Data on ZrO2 (fluorite): volume per atom versus pressure

Calculations with PBEsol in SIESTA were used to determine at which pressure the volume per atom of ZrO2 (fluorite) comes to 10.89 Å³, within 0.02 Å³. Runs are available at 0, 3, 6 and 9 GPa and at no other settings, which means the setting in question can only be one of these.

The initial run is made at 6 GPa and gives 10.67 Å³. It is known that pressure lowers the volume per atom. With the current value too low, this pointed the search toward 0 GPa, and the run there gave 10.89 Å³. Since the value is within the tolerance, the search ends at this run, having used two runs in total.